### Looking for the right density among crystals of three elements

Among 8 crystals of three elements, the aim is one with a density of 8.139 g/cm³, give or take 0.300 g/cm³. The density is calculated with PBE in VASP 6.6.1 for one candidate after another.

The table below lists the mean atomic mass of each candidate, known beforehand.

| candidate | structure | mean atomic mass (u) |
|---|---|---|
| MnFe3Pt4 | I4/mmm | 125.3 |
| Li6AgHg | P4/mmm | 43.8 |
| Sc4S3O3 | R32 | 32.4 |
| NiCu6Pt | Fm-3m | 79.4 |
| ScMn6Sn6 | P6/mmm | 83.6 |
| Ga2AuPd | Heusler | 110.7 |
| Ba2PbP2 | P-4m2 | 108.8 |
| NbMoN2 | P321 | 54.2 |

Previous results offer a hint for crystals of three elements: where the mean atomic mass is higher, the density is mostly higher too.

To begin, NiCu6Pt is calculated. Its density is 10.638 g/cm³. Too high, then. Next is NbMoN2, whose mean atomic mass of 54.2 u is lower, and it yields 7.937 g/cm³. This is the crystal the search was looking for, found after two runs.